This search varies the thickness of a film with (110) faces for CuInS2 (I-42d) until its electron affinity comes within 0.020 eV of 4.425 eV. Each run uses PBE in GPAW. Runs are possible only at 3.9, 5.9, 7.9 and 9.9 Å.

At 9.9 Å, the first result is 4.503 eV.

The first run uses the setting at one end of the range and gives a value that is too high. Only settings on one side remain, so 5.9 Å comes next. It gives 4.308 eV.

With the target between the values at 5.9 Å and 9.9 Å, the next setting is 7.9 Å, between the two. It yields 4.434 eV.

This lies within the tolerance, so the search ends after three runs.